For TiGeO4 (F-43m), which pressure gives a maximum zone-centre phonon frequency without LO shift of 1128.5 cm⁻¹? A result within 5.0 cm⁻¹ counts. We find out with rigid-ion Morse in LAMMPS 22 Jul 2025. The calculations can be done at 0, 1.5, 3, 4.5 and 6 GPa. No other settings are available.

Our first setting is 0 GPa. It gives 1038.8 cm⁻¹. The first run sat at one end of the settings, and the value was too low. There is nowhere to go but the other way. So the next run uses 1.5 GPa, which gives 1063.5 cm⁻¹. Using a straight line through the last two runs, we expect the target near 5.4 GPa. The closest setting is 6 GPa, and it gives 1131.5 cm⁻¹. That falls within the tolerance. We are done after three runs.